### Screening crystals that contain cadmium for a target elastic constant C13

This example shows how to search 14 crystals that contain cadmium for an elastic constant C13 of 71.01 GPa, to within 2.00 GPa, by calculating the elastic constant C13 of one candidate at a time with PET-OMAD-S in UPET. Before we begin, it helps to look at the mean nearest-neighbour distance of each candidate, known from earlier calculations.

```
candidate    structure  mean nearest-neighbour distance (Å)
MgCdC2O6           R-3                               1.4721
Ca2CdH6         I4/mmm                               2.0694
MgZn2CdTe4        P3m1                               2.6779
InCdAsS            R3m                               2.5594
CdPbSbP            R3m                               2.6409
Cd2TeS           P-4m2                               2.6159
MgCd2TeS2         P3m1                               2.5564
Zn2Cd4Se3S3       P3m1                               2.4799
CdCu2GeTe4         I-4                               2.5884
Li4Ga2CdPd         R3m                               2.5929
CdCu3Se2S2        P3m1                               2.2914
CdAs2           I4_122                               2.5288
MgCdSe2            R3m                               2.5929
BaCd2Sb2         P-3m1                               2.9922
```

Earlier results for crystals that contain cadmium show that those with a larger mean nearest-neighbour distance mostly have a lower elastic constant C13. We use this to guide our choice.

1. We start with CdAs2, whose elastic constant C13 comes out as 35.68 GPa.
2. The result is below the target, so the next candidate should have a smaller mean nearest-neighbour distance. We choose MgCdC2O6, with 1.4721 Å, and get 69.94 GPa.

That falls within the tolerance, so the search among the crystals is complete.